At what pressure does the lattice parameter a of Sr2Ti2Se3O3 (Cmmm) reach 7.474 Å, within 0.004 Å? We answer this with calculations using PET-MAD-S 1.6 in UPET. Only the following settings are available for runs: 0, 1.5, 3, 4.5 and 6 GPa.

Starting at 0 GPa, we find 7.535 Å.
Because pressure usually shortens the lattice parameters, a result that is too high points toward 3 GPa. Running at 3 GPa, we obtain 7.493 Å.
A straight line through the last two runs reaches the target at about 4.4 GPa. The nearest available setting is 4.5 GPa, which gives 7.473 Å.
This result is close enough to the target of 7.474 Å, and we stop here after three runs.